Finding the strain along [11-20] under uniaxial stress at which ScAl2InO6 (P-3m1) reaches a target uniaxial stress

The uniaxial stress of ScAl2InO6 (P-3m1) is to be brought to 1.61 GPa, within 0.40 GPa. The required strain along [11-20] under uniaxial stress is found by runs with SevenNet-0, done in SevenNet 0.13.0. Only the settings -2, -1, +1 and +2 % are available for runs.

First, -1 % is tried. It gives -1.92 GPa. The present value is too low. The side to search is set by a known relation: more stretching needs more tensile stress. Accordingly +1 % is used. It yields 1.81 GPa. With this, the tolerance is met after two runs. No further runs are made. An interpolation between the runs places exactly 1.61 GPa at about +0.89 %.